Which of 13 crystals that contain magnesium has an elastic constant C13 of 75.47 GPa, within 4.00 GPa? We calculate the elastic constant C13 with SevenNet-l3i5 in SevenNet 0.13.0, one candidate at a time. Previous calculations provide the formation energy of all candidates, and the following table summarizes them.

```
candidate,structure,formation energy (eV/atom)
Mg2Hf3O8,P6_3mc,-3.21
Mg4AsI5,P-62m,-0.92
MgHgGeSnO6,R3,-1.54
Mg2SiGeO6,R3,-2.40
Mg2HfTiO6,P4/mmm,-2.54
Mg2ZnCdO4,P4mm,-1.86
Mg2PI,R3m,-0.71
MgZnGeSnO6,R3,-1.81
MgCdGeSnO6,R3,-1.75
MgZn2S3,P3m1,-1.01
MgGaInO4,R3m,-2.01
Mg2ZnHgO4,P4mm,-1.60
MgAg4Ge,P-6m2,-0.01
```

The choice of the next candidate follows a trend seen in earlier results for crystals that contain magnesium: a higher formation energy mostly comes with a lower elastic constant C13. The first candidate is Mg2PI, and its elastic constant C13 comes out as 9.26 GPa. Since the result falls short of the target, the next candidate has a lower formation energy. We take Mg2SiGeO6 (−2.40 eV/atom) and find 75.33 GPa. The crystal therefore satisfies the condition, and the search stops here.